Our aim was to find a candidate among 9 crystals of space group Pmmm that contain silicon with a Fermi velocity within 0.1 ×10⁵ m/s of 4.6 ×10⁵ m/s. The calculations were done one crystal at a time in CP2K with PBE. All crystal structures come from an earlier relaxation with PBEsol.

To guide the search, the table shows the known mean atomic mass of each candidate.

\begin{tabular}{lr}
\hline
candidate & mean atomic mass (u) \\
\hline
ZrNbSi2 & 60.1 \\
Hf2SiGe & 114.4 \\
HfTaSi2 & 103.9 \\
ZrVSi2 & 49.6 \\
ZrWSi2 & 82.8 \\
ZrHfSi2 & 81.5 \\
Ti2SiGe & 49.1 \\
Zr2SiGe & 70.8 \\
ZrTaSi2 & 82.1 \\
\hline
\end{tabular}

Among crystals of space group Pmmm that contain silicon, earlier results show that a higher Fermi velocity is mostly found where the mean atomic mass is higher. This guided our choice. First we calculated ZrVSi2: 3.8 ×10⁵ m/s. That falls short of the target. Moving to a higher mean atomic mass, we tried Zr2SiGe at 70.8 u, which gives 3.9 ×10⁵ m/s. This is too low, so next we tried a crystal with a higher mean atomic mass: ZrWSi2, whose mean atomic mass is 82.8 u. It gives 5.5 ×10⁵ m/s. The linear estimate from the last two results is a mean atomic mass of about 76.0 u. We chose ZrHfSi2, the nearest of those left at 81.5 u, and got 4.5 ×10⁵ m/s. So this is the crystal we were looking for.